### Search among crystals of space group I-42d that contain tellurium for a given formation energy

The aim was to find which of 13 crystals of space group I-42d that contain tellurium had a formation energy of −0.3562 eV/atom, within 0.0200 eV/atom. The formation energy was calculated with r2SCAN in the unnamed code, one candidate at a time.

The table below gave the known mean atomic mass of each candidate.

\begin{tabular}{lr}
\hline
candidate & mean atomic mass (u) \\
\hline
ZnBeTe2 & 82.4 \\
Ga2GeTe & 84.9 \\
LiAlTe2 & 72.3 \\
Sc2SnTe & 84.1 \\
AlAgTe2 & 97.5 \\
GaCuTe2 & 97.1 \\
Zn2TeSe & 84.3 \\
AlCuTe2 & 86.4 \\
Lu2SnTe & 149.1 \\
In2GeTe & 107.5 \\
NaAlTe2 & 76.3 \\
NaGaTe2 & 87.0 \\
Tl2GeTe & 152.2 \\
\hline
\end{tabular}

Since earlier results for crystals of space group I-42d that contain tellurium had mostly paired a higher mean atomic mass with a higher formation energy, this relation was used to pick the next candidate.

Calculation began with ZnBeTe2, whose formation energy came out at −0.5086 eV/atom. This was too low, so a crystal with a higher mean atomic mass came next: GaCuTe2, with 97.1 u. It gave −0.3459 eV/atom. This crystal was the one sought, and no further candidates were examined.